Goal: among 11 crystals that contain magnesium, find one with an effective hole mass of 0.669 mₑ (tolerance 0.100 mₑ). Each candidate is calculated separately in Quantum ESPRESSO 7.5 at the PBE+D3(BJ) level. All calculations start from structures relaxed with PBEsol. Listed here: band gap for every candidate, taken from earlier calculations.

| candidate | band gap (eV) |
|---|---|
| Mg5Cd2Hg3TeSeS8 (Pm) | 0.373 |
| MgGeO3 (C2/m) | 2.943 |
| Mg2SiGeO6 (Cm) | 3.526 |
| MgHgS2 (P3m1) | 0.794 |
| Mg3Hg3Se4S2 (Cm) | 0.456 |
| MgCd3Se2S2 (P3m1) | 0.947 |
| MgZn3O4 (Cm) | 1.368 |
| Mg3Zn2O5 (I4/mmm) | 2.158 |
| MgSiO3 (C2/m) | 4.653 |
| MgHgSe2 (P3m1) | 0.298 |
| Mg6SbPN2 (P4/mmm) | 1.194 |

Earlier results for crystals that contain magnesium show that those with a larger band gap mostly have a larger effective hole mass. This guides the choice. First candidate: Mg3Hg3Se4S2, with an effective hole mass of 0.192 mₑ. The result lies below the target. The next candidate therefore has a larger band gap: MgCd3Se2S2, at 0.947 eV, which gives 0.316 mₑ. Linear estimate: target at a band gap near 2.345 eV. Of the remaining candidates, Mg3Zn2O5 at 2.158 eV comes closest. Result: 0.855 mₑ. By a straight-line estimate the target lies at a band gap of about 1.740 eV. Next is MgZn3O4 (1.368 eV), the closest left: 0.664 mₑ. It meets the target of 0.669 mₑ. This is the crystal sought.